### Tuning the lattice parameter c of GaAlAs2 (Pmn2_1) by share of As replaced by P

For GaAlAs2 (Pmn2_1), the question was at which share of As replaced by P its lattice parameter c would equal 5.56 Å, to within 0.01 Å. Runs with PBEsol in VASP 6.6.1 were made to answer it. The calculations were restricted to the settings 0, 25, 50, 75 and 100 %, and no other values were accessible.

Starting at 75 %, the first result was 5.50 Å. The value lay below the target, but one run did not indicate the direction of change. A second run at 25 % gave 5.61 Å. A straight line through the last two runs reached the target at about 48 %. The nearest available setting was 50 %, which gave 5.56 Å. That value was close enough to 5.56 Å, and no further runs were made. In total the search took three runs.